We searched 11 crystals that contain gallium for one with a band gap of 1.6 eV (within 0.1 eV). Candidates were calculated one after another with PBEsol+D3(BJ) in GPAW. We did not relax the structures again. They had been relaxed earlier with PBE+D3(BJ).

The table below gives the known mean atomic mass of each candidate.

| candidate | mean atomic mass (u) |
|---|---|
| GaCuSb2S5 (P3m1) | 59.68 |
| Ga2In2Te3S (R3m) | 97.99 |
| GaAlN2 (P-6m2) | 31.18 |
| GaIn3TeSe3 (P3m1) | 97.34 |
| GaCuAsCl (R3m) | 60.91 |
| GaS (P6_3mc) | 50.89 |
| GaInTeS (R3m) | 86.05 |
| GaBiTeSe2 (R3m) | 112.85 |
| AlGa2B3N6 (P-6) | 23.57 |
| GaSbI (P-3m1) | 106.13 |
| GaBAsN (P-6m2) | 42.37 |

Earlier results had shown that, for crystals that contain gallium, the mean atomic mass and band gap mostly move in opposite directions, a higher mean atomic mass going with a smaller band gap. This informed the choice. First calculated was GaBAsN, with a band gap of 0.7 eV. The result fell short of the target, so we went to AlGa2B3N6, whose mean atomic mass of 23.57 u is lower. It gave 2.6 eV. Following a straight line through the last two points, we aimed for a mean atomic mass of about 33.46 u. The nearest remaining crystal, GaAlN2 at 31.18 u, gave 1.6 eV. GaAlN2 met the target with 1.6 eV, after three runs.